### MgSiP2 (I-42d) and strain along [110] under uniaxial stress: a step-by-step search for a wanted transverse strain

This search asks which strain along [110] under uniaxial stress gives MgSiP2 (I-42d) a transverse strain of -0.354 %, with a tolerance of 0.070 %. The answer comes from a series of calculations with r2SCAN in the unnamed code. Only -2, -1, +1 and +2 % are available as settings for the runs, and any answer must be chosen from among them.

Our first calculation, at -1 %, yields 0.365 %.

With a value that is too high, we can use what physics tells us to pick the next setting. In this case a crystal that is stretched in one direction usually shrinks across it, which points toward +1 %, and that setting gives -0.378 %.

That result is close enough to the target, -0.354 %, and the search ends after two runs.

Between the runs, the value would pass through exactly -0.354 % at about +0.94 %, according to interpolation.